Which of 8 crystals of space group P3m1 has an electronic permittivity of 6.890, within 0.200? Each candidate is calculated in turn. The calculations use PBE in Quantum ESPRESSO. For each candidate, the band gap is known from previous calculations. The table collects these values.

```
candidate  band gap (eV)
YScAlN3             0.38
ZnBeSe2             2.12
LiCuCl2             1.43
YScGaN3             0.86
LaLuO3              4.22
YScInN3             1.21
Al2AsP              1.70
YScN2               1.42
```

Among crystals of space group P3m1, a larger band gap mostly goes with a lower electronic permittivity. Earlier results show this. The choice of candidate follows from it.

The search starts with LiCuCl2. The result is 3.459. The result is below the target. So a crystal with a smaller band gap comes next: YScAlN3, at 0.38 eV. It yields 9.266. The last two results define a straight line. It reaches the target at a band gap of roughly 0.81 eV. YScGaN3, at 0.86 eV, is the nearest remaining crystal. It yields 9.673. The value for YScGaN3 lies further off than before. Other things besides the band gap matter. The search proceeds. As the value is above the target, YScN2 is chosen next for its larger band gap of 1.42 eV. It yields 6.977. That is the crystal looked for. No further candidates are needed.